## The uniaxial stress of AlGa3As3P (Amm2) as a function of strain along [010] under uniaxial stress

We searched for the strain along [010] under uniaxial stress that brings the uniaxial stress of AlGa3As3P (Amm2) to -1.47 GPa within 0.10 GPa, calculating each setting with GFN1-xTB in tblite. Calculations are available only at -1.6, -0.8, +0.8 and +1.6 %, so the answer is limited to these settings.

We started at +0.8 %, which gives 0.57 GPa. The value so far is too high, and since more stretching needs more tensile stress, the next run moved to -0.8 %, which gave -0.69 GPa.

A straight line through the last two runs reaches the target at about -1.79 %. The nearest available setting is -1.6 %, which gives -1.45 GPa. With this the target of -1.47 GPa is met within the tolerance, and the search is complete.